The aim of this search is to find the biaxial strain in the (001) plane at which the minimum direct gap of HfGeO4 (Cmmm) reaches 1.49 eV, within 0.01 eV. Each run is an LDA calculation in GPAW 26.7.0. The set of settings for which runs can be carried out is fixed to -3, -1.5, 0, +1.5 and +3 %.

A first run is made at 0 %. It gives 1.57 eV. The result lies above the target. With only one run, the direction is not yet known, so the next run is placed at −3 %. It gives 1.67 eV. A straight line through the last two runs reaches the target at about +2.4 %. The nearest available setting is +3 %, which gives 1.49 eV. That is close enough to the target of 1.49 eV, and the search stops after three runs.

For reference, the following table gives each run in sequence, as it was performed.

```
strain (%)  minimum direct gap (eV)
0                              1.57
−3                             1.67
3                              1.49
```